## A search among crystals of two elements for a chosen density

Which of 12 crystals of two elements has a density of 6.743 g/cm³, within 0.500 g/cm³? The density is calculated for one candidate at a time, with r2SCAN in the unnamed code. The table lists the known mean atomic mass of each candidate:

```
candidate  structure  mean atomic mass (u)
Cu2Ru         I4/mmm                 76.05
MnCo         WC type                 56.94
TiS        NiAs type                 39.96
YIr5          P6/mmm                175.00
YPt5          P6/mmm                177.38
Al2O3            R-3                 20.39
V5In            Cmmm                 61.59
CaTe       NiAs type                 83.84
MgO2            Pa-3                 18.77
Fe3P             I-4                 49.63
Zn3Ru         I4/mmm                 74.30
ZrSi            Pnma                 59.65
```

We can use a trend here. Earlier results for crystals of two elements show that the density is mostly higher where the mean atomic mass is higher. This points to the next candidate.

We start with MgO2. The result is 3.310 g/cm³. This falls short. A higher mean atomic mass should help, so MnCo is tried. Its mean atomic mass is 56.94 u, its result 9.366 g/cm³. A straight line through the last two results puts the target at a mean atomic mass of about 40.41 u. Of those left, TiS comes nearest, at 39.96 u. It gives 4.474 g/cm³. By a straight line through the last two points, the target needs a mean atomic mass near 47.84 u. Fe3P is closest, at 49.63 u, and gives 7.240 g/cm³. Close enough. This is the crystal with a result near 6.743 g/cm³, and no more candidates are needed.